This entry determines, by B3LYP calculations in VASP, the share of Cd replaced by Zn at which CdTe (zinc blende) attains a band gap of 1.90 eV within 0.03 eV. The structures used here had been relaxed beforehand with PBE, not with the method of the calculations themselves. The available settings are limited to 0, 25, 50, 75 and 100 %. No other settings can be run.

A first calculation at 100 % yields 2.33 eV.

I began at an extreme setting, and the value came out too high. That leaves the settings on a single side, and of these I take 50 % next. The result is 1.91 eV.

This result lies close enough to 1.90 eV, and the search ends after two runs.